**Finding the strain along [0001] under uniaxial stress that gives MgZn3O4 (P3m1) a target minimum direct gap**

Using PBEsol in VASP 6.6.1, we looked for the strain along [0001] under uniaxial stress at which the minimum direct gap of MgZn3O4 (P3m1) equals 1.069 eV to within 0.006 eV. Because runs can only be done at 0, +1.5, +3 and +4.5 %, the question has to be settled at one of these settings.

The first run, at +3 %, gives 1.033 eV.

Because the result is too low and the trend is not yet known, a second calculation follows at 0 %, with 1.105 eV.

Fitting a straight line through the two most recent results gives about +1.5 %, and the nearest setting, +1.5 %, yields 1.072 eV.

That is close enough to the target of 1.069 eV, and no further runs are needed.